Aim of these runs: find the share of S replaced by Te at which the lattice parameter c of CuInS2 (I-42d) comes to 12.05 Å within 0.07 Å. Method: PBEsol, program: VASP. My calculations are restricted to 0, 25, 50, 75 and 100 %, so the answer has to come from those runs.

Run 1, at 50 %, gives 11.68 Å. Too low, and the direction is unknown after one run. Second run at 25 %: 11.38 Å. A straight line through the last two runs reaches the target at about 81 %. The nearest available setting is 75 %, which gives 12.03 Å. Close enough to 12.05 Å. I stop the search after three runs.